Which of 13 crystals of space group P-4m2 that contain oxygen has a maximum zone-centre phonon frequency without LO shift of 643.21 cm⁻¹, within 8.00 cm⁻¹? The maximum zone-centre phonon frequency without LO shift is calculated for one candidate at a time with PBEsol in the unnamed code.

From earlier calculations, the candidates have the following mean nearest-neighbour distances.

```json
[
  {"candidate": "Bi2SeCl2O", "mean nearest-neighbour distance (Å)": 2.8277},
  {"candidate": "LuNbO4", "mean nearest-neighbour distance (Å)": 2.0618},
  {"candidate": "ZrGeO4", "mean nearest-neighbour distance (Å)": 1.9481},
  {"candidate": "ScSbO4", "mean nearest-neighbour distance (Å)": 2.0348},
  {"candidate": "ZnCdO2", "mean nearest-neighbour distance (Å)": 2.0305},
  {"candidate": "In2O3", "mean nearest-neighbour distance (Å)": 2.1938},
  {"candidate": "YNbO4", "mean nearest-neighbour distance (Å)": 2.0881},
  {"candidate": "ScTaO4", "mean nearest-neighbour distance (Å)": 2.0097},
  {"candidate": "BiSbO4", "mean nearest-neighbour distance (Å)": 2.1730},
  {"candidate": "NbGaO4", "mean nearest-neighbour distance (Å)": 1.9251},
  {"candidate": "HfTiO4", "mean nearest-neighbour distance (Å)": 1.9766},
  {"candidate": "YTaO4", "mean nearest-neighbour distance (Å)": 2.0942},
  {"candidate": "ZnCuO2", "mean nearest-neighbour distance (Å)": 1.9534}
]
```

Earlier results for crystals of space group P-4m2 that contain oxygen show that those with a larger mean nearest-neighbour distance mostly have a lower maximum zone-centre phonon frequency without LO shift, which guides the choice of candidates.

The first candidate, BiSbO4, gives a maximum zone-centre phonon frequency without LO shift of 549.33 cm⁻¹. Too low, so the search turns to a smaller mean nearest-neighbour distance, choosing ScTaO4 (2.0097 Å), which gives 678.49 cm⁻¹. From the last two results, a linear estimate gives a mean nearest-neighbour distance of about 2.0543 Å. The closest candidate left is LuNbO4 (2.0618 Å), which gives 643.08 cm⁻¹. It is thus the crystal sought, found after three runs.